To determine which of 15 crystals of three elements has a minimum direct gap of 5.46 eV (tolerance 0.30 eV), successive G0W0@PBE calculations were performed in VASP, one candidate at a time. The geometries were taken from earlier relaxations performed with PBEsol. The following table gives the known mean atomic mass of each candidate.

| candidate | structure | mean atomic mass (u) |
|---|---|---|
| Si3GeO8 | Pmmm | 23.74 |
| YInN2 | P-4m2 | 57.94 |
| SrCaO4 | I422 | 31.95 |
| MgPbO3 | R3c | 55.90 |
| SnNF | half-Heusler | 50.57 |
| Al2AsP | P-4m2 | 39.96 |
| Zr3SiO8 | C2/m | 35.81 |
| KTlI2 | P-3m1 | 124.32 |
| Zn4TeS3 | P3m1 | 60.66 |
| Sc5InN6 | P4/mmm | 35.30 |
| GaInO3 | P6_3/mmc | 46.51 |
| SnSiO4 | I4_1md | 35.13 |
| AlGa3P4 | Amm2 | 45.01 |
| SiCO4 | F-43m | 17.35 |
| Li3Cl2F | I4/mmm | 18.45 |

Among crystals of three elements, earlier results show that a higher mean atomic mass generally goes with a smaller minimum direct gap. This trend guided the choice of candidates.

For the first candidate, KTlI2, the calculation gave 4.40 eV.

With the result below the target, the search moved to Zn4TeS3, whose mean atomic mass is lower at 60.66 u, and obtained 1.15 eV.

The result for Zn4TeS3 moved away from the target, contrary to the rule of thumb, which indicates that the mean atomic mass is not the only factor. The search was nevertheless continued. To raise the value, a candidate with a lower mean atomic mass was selected. Li3Cl2F, with 18.45 u, gave 9.28 eV.

A straight line through the last two results places the target at a mean atomic mass of about 38.28 u. Of the remaining candidates, Al2AsP (39.96 u) comes closest, and it gave 2.09 eV.

Fitting a straight line to the last two results suggests a mean atomic mass of roughly 29.88 u. SrCaO4, at 31.95 u, is the closest of the candidates left and gave 5.41 eV.

As the value lies within the tolerance, this is the crystal sought, found after five runs.